Screening crystals of three elements for a target minimum optical phonon frequency

Which of 16 crystals of three elements has a minimum optical phonon frequency of 67 cm⁻¹, within 5 cm⁻¹? The minimum optical phonon frequency is calculated for one candidate at a time with PBEsol+D3(BJ) in SIESTA. For each candidate, the volume per atom has already been calculated. These values are as follows.

```
candidate	structure	volume per atom (Å³)
MgSnN2	P3m1	14.087
MgGeN2	R3m	11.976
Au4SO	P-43m	19.584
GaInAs2	P3m1	25.183
Ba2MgO3	P-3m1	16.421
Ga2TeSe	R3m	26.092
RbLaF4	R-3m	18.234
LuAl3O6	R3	9.418
Ga3Sb2As	I-4m2	26.215
In3Sb2As	I-4m2	31.882
Bi2Te2S	R-3m	29.411
Al2InN3	I-4m2	11.872
Hg2SeS	P3m1	26.680
LiGaO2	P4/mmm	8.273
ZnHgSe2	P-4m2	24.592
Cd2AsBr	P3m1	29.242
```

Previous calculations on crystals of three elements show that a lower minimum optical phonon frequency is mostly found together with a larger volume per atom. The next candidate is chosen with this in mind.

Au4SO is calculated first. Its minimum optical phonon frequency is 14 cm⁻¹. The value lies below the target. Moving to a smaller volume per atom, the next choice is MgGeN2 (volume per atom: 11.976 Å³), with the result 143 cm⁻¹. The straight line through the two most recent results reaches the target near a volume per atom of 16.458 Å³. Ba2MgO3, with 16.421 Å³, is the closest candidate left. Its result is 68 cm⁻¹. Since the value is sufficiently close to the target of 67 cm⁻¹, this is the crystal that was being looked for. The search required three runs.